The task is to find, among 14 crystals of space group P3m1 that contain nitrogen, one with a density of 7.852 g/cm³ ± 0.300 g/cm³. Candidates are calculated one after another with r2SCAN+rVV10 in the unnamed code.

For every candidate, the mean atomic mass is known in advance:

```
candidate,mean atomic mass (u)
Al4Ga2Sb3N3,54.56
AlInBN3,32.44
Ga3B5P2N6,25.58
Sc4InBN6,32.46
GaInN2,53.14
NbCrW2N4,71.08
Al4B2Sb3N3,44.74
HfNbMo2N4,64.92
AlGaPN,35.42
Y2Bi2NCl,107.54
MgHfN2,57.70
AlIn2N3,49.77
AlB5PN5,15.17
Ga3Sb2As3N4,61.12
```

The choice of candidates is guided by a trend seen in earlier results for crystals of space group P3m1 that contain nitrogen: where the mean atomic mass is higher, the density is mostly higher as well.

The first candidate is AlB5PN5, with a density of 2.526 g/cm³.

The value is too low. We move to a higher mean atomic mass and take MgHfN2 (57.70 u), which gives 7.760 g/cm³.

This value satisfies the tolerance, and the search among the crystals stops with this one.